Here the goal is a density of 10.77 g/cm³ for HfTaNb2C4 (Cmmm), to within 0.01 g/cm³, by adjusting the pressure. I did the calculations with r2SCAN in VASP 6.6.1. For this I'm restricted to runs at 0, 1.5, 3 and 4.5 GPa.

At 3 GPa the first calculation gives 10.83 g/cm³. The current value is too high. I went to 0 GPa because pressure raises the density, and that run returned 10.73 g/cm³. From a linear estimate on the last two runs, the target should be at about 1.2 GPa. I went with 1.5 GPa, the nearest option, and it gives 10.78 g/cm³. This is close enough to 10.77 g/cm³, so no further runs were needed.